The task is to find, among 14 crystals that contain cobalt, a crystal with a quasiparticle mass enhancement of 2.34 within 0.09. We use PBEsol+DMFT in w2dynamics and treat the candidates one by one. Before these calculations, we relax the crystal structures with PBEsol. The DMFT results are for the paramagnetic state at 600 K. For each candidate, the maximum lasting d-shell moment is already known from previous calculations. The table collects these values.

| candidate | structure | max. lasting moment of a d shell (μB) |
|---|---|---|
| Co3Mo | P6_3/mmc | 0.240 |
| FeCo5 | P-62m | 1.422 |
| Co2Ni | I4/mmm | 0.825 |
| CoAg | P4/mmm | 1.668 |
| CoW | R-3m | 0.346 |
| Co2NiRh | Pmm2 | 0.906 |
| Sc2GaCo | P4/mmm | 0.452 |
| AlGaCo2Cu2Ru2 | P4mm | 0.584 |
| CoNi3Ag4 | R3m | 1.610 |
| LuGa5Co | P4/mmm | 0.064 |
| Co3Pt | Cu3Au type | 0.904 |
| CoW | Pmma | 0.168 |
| GaCo4Ni3 | P4/mmm | 0.861 |
| Ti2Al5Co | P4/mmm | 0.487 |

Among crystals that contain cobalt, a larger maximum lasting d-shell moment mostly goes with a larger quasiparticle mass enhancement, as earlier results show. The search uses this relation to choose its candidates.

We take Ti2Al5Co first and obtain a quasiparticle mass enhancement of 1.45.

Too low a value calls for a larger maximum lasting d-shell moment. With 0.825 μB, Co2Ni fits, and its calculation yields 2.24.

The last two results, joined by a straight line, point to a maximum lasting d-shell moment of about 0.868 μB. Of the candidates left, GaCo4Ni3 (0.861 μB) comes closest, and its calculation returns 2.30.

The result meets the target of 2.34, so this crystal is the one sought.